We ask at which number of layers the minimum direct gap of PtO2 (CdI2 type) reaches 2.12 eV within 0.01 eV, and answer this with LDA (VWN) calculations in FLEUR MaX-R8.1. A relaxation with r2SCAN+D3(BJ) provides the crystal structures used here. We compute this quantity only at 1, 2, 3 and 4 layers.

A first calculation at 4 layers gives 1.92 eV. Because the first run sits at an extreme setting and its value falls short of the target, every remaining candidate lies on one side. The next run uses 2 layers and yields 1.99 eV. Moving further, to 1 layer, gives 2.12 eV, as the previous step went the right way but stopped short of the target. This result lies within the tolerance, and the search ends.

For reference, the table below gives each run in chronological order.

| layers | minimum direct gap (eV) |
|---|---|
| 4 | 1.92 |
| 2 | 1.99 |
| 1 | 2.12 |